Volume per atom of La5Pb3 (P6_3/mcm) as a function of biaxial strain in the (0001) plane

At which biaxial strain in the (0001) plane does the volume per atom of La5Pb3 (P6_3/mcm) reach 35.93 Å³, within 0.07 Å³? r2SCAN calculations in VASP are used to find out. Runs are available only at -1.2, 0, +1.2 and +2.4 %.

At -1.2 %, the starting point, the result is 35.01 Å³. The last result is too low. Given that stretching a crystal usually gives it more volume, the search continues with +1.2 %. The result there is 35.96 Å³. This meets the target of 35.93 Å³ within the allowed deviation. No further runs are needed. Interpolation gives about +1.12 % as the setting for exactly 35.93 Å³.